Let's find the biaxial strain in the (11-20) plane at which the volume per atom of FeTe (NiAs type) hits 16.71 Å³, within 0.02 Å³. We use VASP with PBEsol for each run. The list of possible settings is short: -0.75, 0, +0.75 and +1.5 %. Nothing outside that list can be run.

First we try 0 %. The result is 16.57 Å³.

The result is too low. It helps to recall that stretching a crystal usually gives it more volume. Following that, we try +0.75 %, which gives 16.71 Å³.

Close enough, so no further runs are needed.